The question was at which thickness of a film with (11-20) faces the density of states near the Fermi level of NbN (WC type) reaches 0.46 states/eV per atom, within 0.03 states/eV per atom. It was answered by calculations with PBE in Quantum ESPRESSO. Calculations are restricted to the settings 4.4, 7.4, 10.4 and 13.3 Å, and no others can be run.

A first run was made at 13.3 Å and gave 0.39 states/eV per atom. Since the first run already used an extreme setting and its value came out too low, the search could only continue in one direction. The next run was made at 10.4 Å, which gave 0.47 states/eV per atom. This lies within the tolerance, and the search was stopped after two runs.